### Matching a wanted electron affinity with one of the films with (11-20) faces that contain tin

Suppose we need an electron affinity of 3.3 eV, within 0.1 eV, and have 11 films with (11-20) faces that contain tin to choose from. Using PBEsol in VASP 6.6.1, we calculate the electron affinity of one candidate after another. The table below lists the band gap of every candidate, taken from earlier calculations.

```json
[
  {"candidate": "KSn2AsBr2(11-20)", "crystal structure": "P-6m2", "film": "6.3 Å", "band gap (eV)": 0.218},
  {"candidate": "Cs2SnF6(11-20)", "crystal structure": "P-3m1", "film": "6.3 Å", "band gap (eV)": 5.482},
  {"candidate": "SiSn(11-20)", "crystal structure": "wurtzite", "film": "8.4 Å, H-capped", "band gap (eV)": 1.468},
  {"candidate": "GeSnTeS(11-20)", "crystal structure": "R3m", "film": "4.1 Å", "band gap (eV)": 1.007},
  {"candidate": "CdSnSb2(11-20)", "crystal structure": "P3m1", "film": "9.2 Å", "band gap (eV)": 0.289},
  {"candidate": "SiGeSn2(11-20)", "crystal structure": "R3m", "film": "4.2 Å, H-capped", "band gap (eV)": 1.639},
  {"candidate": "Li2CdGe2Sn(11-20)", "crystal structure": "R3m", "film": "4.5 Å", "band gap (eV)": 0.176},
  {"candidate": "Si3Ge2Sn(11-20)", "crystal structure": "P3m1", "film": "8.0 Å, H-capped", "band gap (eV)": 1.050},
  {"candidate": "SiGe2Sn3(11-20)", "crystal structure": "P3m1", "film": "8.6 Å, H-capped", "band gap (eV)": 0.742},
  {"candidate": "Si3GeSn2(11-20)", "crystal structure": "P3m1", "film": "4.1 Å, H-capped", "band gap (eV)": 1.944},
  {"candidate": "Sn2TeSe(11-20)", "crystal structure": "R-3m", "film": "8.7 Å", "band gap (eV)": 0.511}
]
```

For films with (11-20) faces that contain tin, earlier results suggest that the electron affinity is mostly smaller when the band gap is larger. We let this guide the search. The first candidate is Li2CdGe2Sn(11-20), with an electron affinity of 3.6 eV. To come down, we choose GeSnTeS(11-20), whose band gap is larger, at 1.007 eV. Its result is 3.8 eV. The result for GeSnTeS(11-20) moved away from the target, against the rule of thumb, so band gap is not all that counts. We continue the search. To come down, we choose Si3GeSn2(11-20), whose band gap is larger, at 1.944 eV. Its result is 3.0 eV. From the last two results, a linear estimate gives a band gap of about 1.593 eV. We take SiGeSn2(11-20), the nearest remaining crystal at 1.639 eV, and get 3.3 eV. This crystal meets the target within the tolerance, and the search ends after four runs.